For CdHgPCl (Pmm2), the band gap depends on the biaxial strain in the (010) plane. The aim is a band gap of 1.112 eV, within 0.010 eV. We calculate it with r2SCAN+rVV10 in VASP. Before these calculations, all structures were relaxed with PBE. The choice of setting is limited. A run can be made at -2.4, -1.2, 0, +1.2 and +2.4 % only.

The search starts at +1.2 %, which gives 1.231 eV. The value is too high, but one run gives no direction. A further run at 0 % is needed. It yields 1.174 eV. A linear estimate from the last two results points to about -1.3 %. We take the closest setting, -1.2 %, and obtain 1.108 eV. The target of 1.112 eV is thus met. The search required three runs.